**Finding the share of Zn replaced by Cd that gives MgZn5O6 (P3m1) a chosen mean nearest-neighbour distance**

Here the task is to find the share of Zn replaced by Cd that brings the mean nearest-neighbour distance of MgZn5O6 (P3m1) to 1.999 Å, with a tolerance of 0.006 Å. The runs are done with MACE-MPA-0 in MACE. Keep in mind that the only settings I am able to compute are 0, 20, 60, 80 and 100 %.

I begin at 80 %, which gives 2.103 Å. Too high, then. I do not yet know which way to move, so I try 100 %, which gives 2.164 Å. A linear estimate based on the last two runs points to about 46 %. At 60 %, the nearest available setting, the result is 2.048 Å. Right direction, too small a step. Moving on to 0 %, I find 1.999 Å. This is close enough to the target of 1.999 Å, and the search ends after four runs.